The task is to pick, from 11 crystals that contain tin, one with a shear modulus of 89.83 GPa, allowing 3.00 GPa either way. The shear modulus of each candidate is calculated with SevenNet-0 in SevenNet, one at a time. Earlier calculations already give the mean nearest-neighbour distance of each candidate, as listed in the following table.

```json
[
  {"candidate": "Li3ZnSn (R3m)", "mean nearest-neighbour distance (Å)": 2.75},
  {"candidate": "Mg2SiSnAs4 (I-4)", "mean nearest-neighbour distance (Å)": 2.49},
  {"candidate": "SiGeSn2O8 (Pm)", "mean nearest-neighbour distance (Å)": 1.92},
  {"candidate": "MgZnSn2As4 (Ama2)", "mean nearest-neighbour distance (Å)": 2.54},
  {"candidate": "Cs4SnPb3F12 (Im-3m)", "mean nearest-neighbour distance (Å)": 2.63},
  {"candidate": "Mn2FeSnC (P4/mmm)", "mean nearest-neighbour distance (Å)": 2.10},
  {"candidate": "CoNi2Sn6 (P-3m1)", "mean nearest-neighbour distance (Å)": 2.69},
  {"candidate": "Ba3Zr2SnO9 (Cmmm)", "mean nearest-neighbour distance (Å)": 2.28},
  {"candidate": "Hf2GeSnO8 (P2/m)", "mean nearest-neighbour distance (Å)": 2.01},
  {"candidate": "Hf2GeSnO8 (Pmmn)", "mean nearest-neighbour distance (Å)": 2.00},
  {"candidate": "Al4SnO8 (C2/m)", "mean nearest-neighbour distance (Å)": 1.84}
]
```

A useful guide here comes from earlier results for crystals that contain tin. In these, a larger mean nearest-neighbour distance is mostly found together with a lower shear modulus, and we chose candidates accordingly.

The first candidate is Ba3Zr2SnO9, and its shear modulus comes out as 85.79 GPa.

Since we are below the target, we look for a smaller mean nearest-neighbour distance. For Mn2FeSnC it is 2.10 Å, and the result is 50.66 GPa.

The result for Mn2FeSnC moved away from the target, against the rule of thumb. So the mean nearest-neighbour distance is not all that counts, and we continue the search. Since we are below the target, we look for a smaller mean nearest-neighbour distance. For SiGeSn2O8 it is 1.92 Å, and the result is 102.60 GPa.

A straight line through the last two results puts the target at a mean nearest-neighbour distance of about 1.96 Å. Of the candidates left, Hf2GeSnO8 (Pmmn) comes nearest, with 2.00 Å, and it gives 89.59 GPa.

With this result the crystal meets the requirement, and the search stops.